# Pressure as a control of the minimum optical phonon frequency in Li2S (antifluorite)

This section locates, by PBE calculations in VASP 6.6.1, the pressure for which the minimum optical phonon frequency of Li2S (antifluorite) equals 454.73 cm⁻¹ within 8.00 cm⁻¹. Calculations are available only at 0, 5, 10, 15 and 20 GPa.

A first run at 5 GPa returns 379.52 cm⁻¹. A single run leaves the direction open, and the value is below the target. We therefore calculate at 10 GPa as well and obtain 428.26 cm⁻¹.

A straight line through the last two runs reaches the target at about 12.7 GPa. The nearest available setting, 15 GPa, gives 469.27 cm⁻¹. Between 10 GPa and 15 GPa, two adjacent settings, the result passes through 454.73 cm⁻¹ without either run falling within the tolerance. The search thus ends without a match. The nearest result, 469.27 cm⁻¹, belongs to 15 GPa, and interpolation places the target at about 13.2 GPa.